**Among crystals of two elements, one with the right maximum zone-centre phonon frequency without LO shift**

The search covers 12 crystals of two elements, looking for one with a maximum zone-centre phonon frequency without LO shift of 277 cm⁻¹, within 9 cm⁻¹. Each candidate is calculated separately with PBEsol in the unnamed code.

The mean atomic masses of all candidates are known from the start:

```
candidate   structure  mean atomic mass (u)
YN           P6_3/mmc                    51
V7Cu           I4/mmm                    53
Pt5Rh          P4/mmm                   180
TiSn        NiAs type                    83
CuIr          WC type                   128
VMo3            Fm-3m                    85
MgRu          WC type                    63
HfO2           Pca2_1                    70
Zn2Ag          I4/mcm                    80
PdRu3      Cu3Au type                   102
LiAu5           F-43m                   165
OsAs2            Pnnm                   113
```

Among crystals of two elements, a higher mean atomic mass has mostly gone with a lower maximum zone-centre phonon frequency without LO shift in earlier results, and the search uses this to pick candidates.

1. First up is PdRu3, which gives 218 cm⁻¹.
2. The result lies below the target. We move to a crystal with a lower mean atomic mass, TiSn (83 u), and get 273 cm⁻¹.

That matches the target of 277 cm⁻¹ within the tolerance, so the search ends with this crystal.